**Screening crystals of space group P3m1 for a chosen minimum direct gap**

Let's find a crystal among 8 crystals of space group P3m1 whose minimum direct gap is 0.93 eV, within 0.07 eV. We run Elk 10.4.9 with AM05 on one candidate at a time. Before any of this, the structures had already been relaxed with PBE. We don't have to calculate the mean atomic mass. It is already known for all candidates:

```
candidate  mean atomic mass (u)
ZnHgS2                     82.5
Zn2SeS                     60.4
YScInN3                    48.5
AlInP2                     50.9
InAlSb2                    96.3
MgZnO2                     30.4
InAlN2                     42.5
AlGa2N3                    34.7
```

Earlier results give a useful rule for crystals of space group P3m1: where the mean atomic mass is higher, the minimum direct gap is mostly smaller. We let this guide the choice.

Starting with InAlSb2, the minimum direct gap is 0.16 eV.

With the value below the target, ZnHgS2 is tried next for its lower mean atomic mass of 82.5 u. The result is 0.36 eV.

A straight line through the two latest results crosses the target at a mean atomic mass of about 43.2 u. So we pick InAlN2, with 42.5 u, and get 0.92 eV.

That settles it: this is the crystal we were looking for, found after three runs.